Matching the effective electron mass of YScO3 (R3c) to a target value through the strain along [0001] under uniaxial stress

Calculations with PBEsol in SIESTA 5.4.2 are used to find the strain along [0001] under uniaxial stress at which YScO3 (R3c) has an effective electron mass of 0.943 mₑ, to within 0.007 mₑ. Calculations are available for -2.25, -1.5, -0.75 and 0 % only.

The search is started at 0 %, which gives 1.035 mₑ. A value that is too high was obtained in the first run, which used the extreme setting. Only one side is therefore left, and −0.75 % is run next, giving 0.989 mₑ.

A straight line through the last two runs reaches the target at about −1.50 %. The nearest available setting, −1.5 %, gives 0.942 mₑ. With this, the tolerance is satisfied. In total, three runs were made.